Among 11 crystals of space group I-42m that contain sulfur, one with an effective hole mass of 0.267 mₑ, within 0.060 mₑ, was sought. Each candidate was calculated in turn with PBE in VASP. For each candidate, the minimum direct gap from earlier calculations is given here.

| candidate | minimum direct gap (eV) |
|---|---|
| HfCu4S4 | 1.5 |
| ZnAg2GeS4 | 0.5 |
| Mg2ZnCdS4 | 2.3 |
| NaMn2InS4 | 1.8 |
| KNa2PS4 | 2.6 |
| BaZrAl2S6 | 0.5 |
| Zr2HfTiS8 | 0.7 |
| HfAg4S4 | 1.6 |
| ZnAg2SiS4 | 1.2 |
| Li2Cu2SnS4 | 0.4 |
| SrLi2SnS4 | 2.5 |

For crystals of space group I-42m that contain sulfur, earlier results indicated that the effective hole mass is mostly larger where the minimum direct gap is larger. This was used to pick candidates.

The first calculation, for Zr2HfTiS8, gave an effective hole mass of 0.565 mₑ. The value exceeded the target, so the search moved to a smaller minimum direct gap, taking Li2Cu2SnS4 (0.4 eV). It gave 0.298 mₑ. This was the crystal that had been looked for, and the search ended after two runs.